Among 11 crystals of space group Pna2_1, we look for a minimum direct gap of 0.92 eV, within 0.10 eV, and run r2SCAN in VASP 6.6.1 on one candidate at a time.

Previous calculations supply the mean nearest-neighbour distance for each candidate, listed here.

| candidate | mean nearest-neighbour distance (Å) |
|---|---|
| CdTiO3 | 1.9928 |
| MgGeSb2 | 2.6837 |
| InAlN2 | 1.9535 |
| CdSb2 | 2.8104 |
| MnSiN2 | 1.8283 |
| CdP2 | 2.2952 |
| LiInSe2 | 2.5621 |
| LiAlO2 | 1.8132 |
| MgGeN2 | 1.9114 |
| CdAs2 | 2.4844 |
| AlAgO2 | 1.9040 |

Earlier results for crystals of space group Pna2_1 show that those with a larger mean nearest-neighbour distance mostly have a smaller minimum direct gap. This guides the choice of candidates.

The search starts with MnSiN2 and yields 2.71 eV. Too high. The next candidate, CdP2, has a larger mean nearest-neighbour distance (2.2952 Å) and yields 1.95 eV. Since the value lies above the target, we choose a larger mean nearest-neighbour distance and calculate LiInSe2 (2.5621 Å), which gives 2.19 eV. With LiInSe2, the value moves away from the target despite the rule of thumb. The mean nearest-neighbour distance is thus not the only factor, and we go on. Since the value lies above the target, we choose a larger mean nearest-neighbour distance and calculate CdSb2 (2.8104 Å), which gives 0.89 eV. This crystal meets 0.92 eV, and the search concludes.